**Finding a crystal with a given transverse speed of sound among crystals of space group Cm**

Which of 12 crystals of space group Cm has a transverse speed of sound of 1.1 km/s, within 0.1 km/s? We calculate the transverse speed of sound with PET-MAD-S 1.6 in UPET 0.3.1, one candidate at a time. The following table gives the known mean atomic mass for each candidate.

| candidate | mean atomic mass (u) |
|---|---|
| W2MoSi3Ge3 | 85.09 |
| ZnCd2Te3 | 112.17 |
| Al5Ga3Sb4As4 | 70.68 |
| Si11Pb | 43.01 |
| Al3Ga2InP2N4 | 37.77 |
| Cd5PbTeSe5 | 107.64 |
| VGaSb4Se10 | 87.34 |
| Sr2Pb2Bi2AsCl3 | 118.89 |
| TaNbAsP | 94.94 |
| ZrHf5C5N | 88.14 |
| YGaIn4N6 | 58.50 |
| HfSi3Ge2N8 | 37.15 |

To choose the next candidate, we use a trend seen in earlier results for crystals of space group Cm: those with a higher mean atomic mass mostly have a lower transverse speed of sound.

Our first run is for Al5Ga3Sb4As4, which gives 2.7 km/s. The value is too high, so we choose Cd5PbTeSe5, which has a higher mean atomic mass of 107.64 u. The calculation gives 1.1 km/s. This is within the tolerance, so this crystal is the one we were looking for.